We look for the biaxial strain in the (0001) plane at which AlInS3 (R3c) has a mean nearest-neighbour distance of 2.4178 Å, within 0.0020 Å, and run PBEsol calculations in Quantum ESPRESSO 7.5 to find it. A run is possible at -1, 0, +1 and +2 %, and at no setting in between or beyond.

A first run at -1 % returns 2.4066 Å.

Because the value is too low and stretching a crystal usually moves its atoms apart, the search chooses 0 % next. That run returns 2.4191 Å.

That matches the target of 2.4178 Å within the tolerance, and the search ends after two runs.

Interpolating between runs puts exactly 2.4178 Å at about -0.10 %.